Search over strain along [010] under uniaxial stress for a chosen minimum direct gap of Ga2O3 (C2/m)

The target is a minimum direct gap of 1.848 eV for Ga2O3 (C2/m), with a tolerance of 0.007 eV. The setting varied is the strain along [010] under uniaxial stress. Each run uses PBE in VASP. Calculations are available only at 0, +1, +2 and +3 %.

Run 1 is at 0 % and gives 1.988 eV. The first run used an extreme setting. Its value was too high. Only settings on one side remain. The next run uses +2 %. It gives 1.897 eV. The last two runs define a straight line. It meets the target at about +3.1 %. The next run is at +3 %, the nearest available setting, and gives 1.850 eV. The tolerance is met. The search took three runs in total.